Search for the pressure that brings the refractive index of ScInW2O8 (P-3m1) to 2.04, within 0.01, using PBEsol calculations in the unnamed code. We are restricted to 0, 2, 4, 6 and 8 GPa. Any other setting cannot be run.

The first calculation, at 2 GPa, comes out at 1.96. That is below the target. With only one point the direction is unclear, so a second run at 4 GPa, giving 2.00. The last two runs, joined by a straight line, meet the target at roughly 6.0 GPa. Using 6 GPa, the nearest available, gives 2.03. This is close enough to 2.04, so the search ends here, after three runs.